# Finding a crystal with a wanted bulk modulus among crystals of space group P3m1

Sought: a crystal among 16 crystals of space group P3m1 with a bulk modulus of 262.1 GPa, to within 6.0 GPa. Calculations use MACE-MPA-0 in MACE 0.3.16, one candidate after another.

The following values of volume per atom for the candidates come from earlier calculations.

```
candidate	volume per atom (Å³)
Al2B2AsPN2	12.170
ZnCd2Te3	34.407
CoPb2TeSe2	25.182
In4SbAsN2	23.488
Hg2SiGeN4	13.370
Mg3Cd5SeS7	25.578
Co2CuW	12.700
Zn3Te2Se	27.777
Cs2Rb2CuIrC4	27.375
CdHg2Se3	30.856
HfCr2WN4	9.752
In3SbP2	29.601
Al2Ga4SbAs5	24.530
YZr2Ti	23.604
Al2Ga6As7P	23.290
AlGa4In3Sb8	32.072
```

Among crystals of space group P3m1, a larger volume per atom mostly goes with a lower bulk modulus, according to earlier results. The choice of candidate follows this.

The first candidate is In3SbP2, and its bulk modulus comes out as 53.3 GPa.

That is too low, so a crystal with a smaller volume per atom comes next: HfCr2WN4, with 9.752 Å³. It gives 261.6 GPa.

It is therefore the crystal that was sought, and no further candidates need checking.